Target: a volume per atom of 12.952 Å³ ± 0.007 Å³ for BaSrRu2O6 (Amm2). Setting varied: strain along [100] under uniaxial stress. Method: PBE, run in VASP 6.6.1. Only the settings 0, +1, +2 and +3 % are available for runs.

First run: +1 %, giving 12.993 Å³. The result so far is too high. As stretching a crystal usually gives it more volume, the search moves to 0 %, which yields 12.950 Å³. That is within the tolerance. The search stops here, after two runs. For exactly 12.952 Å³, interpolation between runs gives about +0.05 %.